# ZrHfS4 (single layer): the biaxial strain in its plane that gives a chosen ionisation energy

Goal: the biaxial strain in its plane at which the ionisation energy of ZrHfS4 (single layer) reaches 6.631 eV, within 0.010 eV. Calculations use PBE in CP2K. The choice is limited to 0, +1.5, +3 and +6 %. Runs at other settings are not possible.

The search starts at +6 %, which gives 6.827 eV. Run one was at an extreme setting. The value was above the target. Only one direction is left to search. +1.5 % was tried next. Result: 6.736 eV.

The value moved toward the target but did not reach it. 0 %, further on, gives 6.633 eV. This lies within the tolerance. The search ends.

The table below gives every run described above, in order.

```
strain (%),ionisation energy (eV)
6,6.827
1.5,6.736
0,6.633
```